For Si8GeSn3 (Cm), the share of Sn replaced by Pb is varied until the lattice parameter c reaches 9.83 Å within 0.01 Å. All runs use PBE in SIESTA. Runs are available only at the following settings: 0, 33.3, 66.7 and 100 %.

A first calculation at 66.7 % gives 9.97 Å.

The value is above the target, and the direction is not yet known. A second run is made at 0 %, giving 9.83 Å.

The result matches the target 9.83 Å within the tolerance, so no further runs are needed.